## Matching a chosen in-plane Young's modulus within a set of single layers

We want to find, among 12 single layers, one with an in-plane Young's modulus of 136.1 N/m give or take 9.0 N/m. Each candidate is calculated in turn using Quantum ESPRESSO with PBEsol.

The table below lists the mean nearest-neighbour distance of each candidate, taken from earlier calculations.

| candidate | mean nearest-neighbour distance (Å) |
|---|---|
| PbSe | 2.790 |
| C | 1.419 |
| PbTe | 2.993 |
| WMoS4 | 2.394 |
| TiS2 | 2.402 |
| WTe2 | 2.720 |
| BSb | 2.136 |
| BN | 1.446 |
| GaBCO | 1.754 |
| PtO2 | 2.024 |
| PbS | 2.659 |
| MoSe2 | 2.514 |

Earlier results for single layers show that those with a larger mean nearest-neighbour distance mostly have a lower in-plane Young's modulus. This guides which candidate to try next.

The first candidate is GaBCO, and its in-plane Young's modulus comes out at 241.2 N/m.

The result is above the target. Next is WMoS4, whose mean nearest-neighbour distance is larger at 2.394 Å, and it comes out at 140.6 N/m.

The result lies within the tolerance, which makes this crystal the answer.